Choice of a crystal among crystals that contain gallium by band gap

A band gap of 4.676 eV, within 0.100 eV, is the target for a search among 8 crystals that contain gallium. The calculations use B3LYP in VASP 6.6.1, one candidate after another. Relaxation of the crystal structures was done first, with PBEsol.

The mean atomic mass of each candidate is already known:

\begin{tabular}{lrr}
\hline
candidate & structure & mean atomic mass (u) \\
\hline
GaSb & wurtzite & 96 \\
Al2GaInO6 & R3 & 33 \\
AlGaAsP & Pmc2\_1 & 51 \\
MgGa2O4 & spinel & 33 \\
ScGa2BiO6 & R3 & 49 \\
AlGa3O6 & R3 & 33 \\
ScAlGaInO6 & Cm & 35 \\
Y3GaN4 & P-4m2 & 49 \\
\hline
\end{tabular}

Earlier results for crystals that contain gallium show that those with a higher mean atomic mass mostly have a smaller band gap. This guides the choice among the candidates.

The first candidate is Al2GaInO6, with a band gap of 5.205 eV. This is too high, so the next candidate has a higher mean atomic mass: ScAlGaInO6, at 35 u. It gives 4.974 eV. The result is too high. A crystal with a higher mean atomic mass follows, ScGa2BiO6 at 49 u, and gives 4.684 eV. This is the crystal that was looked for, and the search stops here.